Target: a strain normal to the plane of -0.70 % ± 0.10 % for MnCoCu2O4 (I-4m2), by adjusting the biaxial strain in the (001) plane. Calculations: PBEsol, VASP 6.6.1. Only the settings -1, -0.5, +0.5 and +1 % are available for runs.

We start at -0.5 % and obtain 0.71 %. The current result is too high, and a crystal that is stretched in a plane usually gets thinner across it. The search therefore moves to +0.5 % and obtains -0.69 %. This matches the target of -0.70 % within tolerance. The search stops after two runs.